We search 12 crystals that contain lead for one with a formation energy of -1.6683 eV/atom, give or take 0.1000 eV/atom, running PBEsol in the unnamed plane-wave code for one candidate at a time.

Earlier calculations give the volume per atom for each candidate, listed in the table below.

```json
[
  {"candidate": "Ba3ZrPb2O9", "structure": "P4/mmm", "volume per atom (Å³)": 15.281},
  {"candidate": "Cd4PbSe5", "structure": "C2/m", "volume per atom (Å³)": 23.346},
  {"candidate": "CaTi2PbO6", "structure": "P4/mmm", "volume per atom (Å³)": 11.684},
  {"candidate": "Li2WPbO6", "structure": "P4/m", "volume per atom (Å³)": 11.966},
  {"candidate": "SiGe2PbO8", "structure": "Cmm2", "volume per atom (Å³)": 10.079},
  {"candidate": "RbPbBr3", "structure": "Pnma", "volume per atom (Å³)": 34.672},
  {"candidate": "FePdSnPb3", "structure": "C2", "volume per atom (Å³)": 21.612},
  {"candidate": "Zn5PbTe5S", "structure": "P3m1", "volume per atom (Å³)": 28.584},
  {"candidate": "HgPbSeS", "structure": "Pmm2", "volume per atom (Å³)": 31.611},
  {"candidate": "Pb2SeS3", "structure": "Fmm2", "volume per atom (Å³)": 23.753},
  {"candidate": "SiGe2Pb", "structure": "P3m1", "volume per atom (Å³)": 26.061},
  {"candidate": "Si7Pb3", "structure": "R3m", "volume per atom (Å³)": 25.323}
]
```

The choice follows a trend from earlier results: in crystals that contain lead, the volume per atom and formation energy mostly rise together, so a larger volume per atom points to a higher formation energy.

The calculation for RbPbBr3, our first pick, gives -1.3950 eV/atom.

We need a lower value and turn to HgPbSeS, with a smaller volume per atom of 31.611 Å³. It returns -0.2101 eV/atom.

Against expectation, HgPbSeS takes us further from the target. Clearly the volume per atom is not the only factor. We carry on. We need a lower value and turn to FePdSnPb3, with a smaller volume per atom of 21.612 Å³. It returns 0.0154 eV/atom.

The value for FePdSnPb3 drifts away from the target. The volume per atom guides the search only in part, and we proceed. Since the value is too high, we try SiGe2PbO8, which has a smaller volume per atom (10.079 Å³). Result: -1.6721 eV/atom.

This is the crystal we want, and the search ends.